The minimum optical phonon frequency of TaS2 (single layer) as a function of biaxial strain in its plane

This section determines the biaxial strain in its plane at which TaS2 (single layer) attains a minimum optical phonon frequency of 232.3 cm⁻¹, within 0.7 cm⁻¹, using PBEsol calculations carried out in GPAW. Calculations are available at -1.5, -0.75, 0, +0.75 and +1.5 % and at no other settings.

We begin at 0 %, where the calculation yields 226.7 cm⁻¹. Because one result cannot indicate the direction, and this one lies below the target, a second point at +0.75 % is calculated. It comes out at 223.2 cm⁻¹. Fitting a straight line to the last two runs gives an estimate of about -1.20 % for the target. With -1.5 % as the nearest available setting, the result is 232.4 cm⁻¹. Here the result agrees with the target of 232.3 cm⁻¹ to within the tolerance, and the search closes after three runs.